I want to find the biaxial strain in the (0001) plane at which TiNb3Al2C2 (P-3m1) has a density of 5.786 g/cm³, within 0.020 g/cm³. For this, I run PET-OMAD-S calculations in UPET 0.3.1. The protocol allows runs at -2, -1, 0, +1 and +2 % and at no other settings.

Run 1 is at 0 %. It gives 5.945 g/cm³.

So far the value is too high. It is known that stretching a crystal usually lowers its density. I therefore choose +2 % as the next setting and obtain 5.790 g/cm³.

The result lies within the tolerance. I end the search after two runs.